# Finding a target mean nearest-neighbour distance in crystals of three elements

The task is to find, among 12 crystals of three elements, a crystal with a mean nearest-neighbour distance of 1.9068 Å, give or take 0.0300 Å. We compute the candidates one by one with PET-OMAD-S in UPET. We already have the mean atomic mass for each crystal, listed below.

```
candidate         mean atomic mass (u)
AuPdSn (I4/mmm)                 140.70
TiAl6W (P4/mmm)                  49.20
Ni3PdSn4 (Pm)                    94.67
ZrTaC2 (R-3m)                    74.05
Mg4Te3Se (P-4m2)                 69.87
Rb5NaSe3 (P-62m)                 76.36
Si4SnC5 (R3m)                    29.11
Cu6PtIr3 (P-6m2)                115.30
SrGeSb (R3)                      94.00
ZrV4N5 (Immm)                    36.50
ScZr2C3 (I4/mmm)                 43.91
LiYSe2 (R-3m)                    63.45
```

In crystals of three elements, a larger mean nearest-neighbour distance mostly goes with a higher mean atomic mass, according to earlier results. This guides the search.

1. The first candidate is SrGeSb. Its mean nearest-neighbour distance comes out as 2.8397 Å.
2. Above target. ZrV4N5 has a lower mean atomic mass, 36.50 u, and gives 2.0224 Å.
3. The value is above the target. We move to a lower mean atomic mass and try Si4SnC5 (29.11 u), which gives 1.9070 Å.

This crystal fits, and the search is done after three runs.